For Co4Ni5Mo3 (P4/mmm), the strain along [110] under uniaxial stress is sought at which the density equals 9.91 g/cm³ within 0.01 g/cm³. The search uses r2SCAN as implemented in VASP. Only the settings -2.25, -1.5, -0.75 and 0 % are available for these runs.

The first run, at −0.75 %, gives 9.88 g/cm³. It is known that stretching a crystal usually lowers its density. With the present value too low, the search therefore moves to −1.5 %, which returns 9.91 g/cm³. The result is within tolerance, which concludes the search.